### Search for the volume per atom at which TiTe (CsCl type) reaches a target pressure

For TiTe (CsCl type), the volume per atom is varied until the pressure comes within 0.5 GPa of −10.3 GPa, with each setting calculated in VASP 6.6.1 at the PBE level. No setting other than 22.501, 22.98, 24.416, 24.895, 25.374 and 25.658 Å³ can be used in a run.

Starting at 22.98 Å³, the first result is −9.3 GPa.

The value obtained so far is too high. Since a smaller volume means a higher pressure, the next run is made with 24.895 Å³, which gives −12.4 GPa.

The target lies between the results at 22.98 Å³ and 24.895 Å³, so the next run is made at 24.416 Å³, between these two settings. It gives −11.8 GPa.

Neither 22.98 Å³ nor 24.416 Å³ gives a result within the tolerance, although the target of −10.3 GPa lies between their results and no setting exists between them. The nearest result is −9.3 GPa, obtained for 22.98 Å³. By straight-line interpolation, the target would be reached at about 23.55 Å³.

For reference, all runs are tabulated below in order of execution.

| volume per atom (Å³) | pressure (GPa) |
|---|---|
| 22.98 | −9.3 |
| 24.895 | −12.4 |
| 24.416 | −11.8 |